The question is at which share of Hf replaced by Zr the formation energy of HfSiC2 (Cm) reaches −0.0474 eV/atom, within 0.0020 eV/atom. I answered it with PBEsol calculations in VASP. Settings other than 0, 25, 50, 75 and 100 % cannot be run.

At 100 %, the first run gives −0.0384 eV/atom. With the first run at the limit of the range giving a value that was too high, every remaining setting lies on one side of it. Next in line was 50 %, which gave −0.0623 eV/atom.

From a straight line through the last two points, the target falls at about 81 %. At 75 %, the nearest setting, the result is −0.0470 eV/atom. This lies within the tolerance of the target, which ends the search.

For reference, the full list of runs, oldest first:

| share replaced (%) | formation energy (eV/atom) |
|---|---|
| 100 | −0.0384 |
| 50 | −0.0623 |
| 75 | −0.0470 |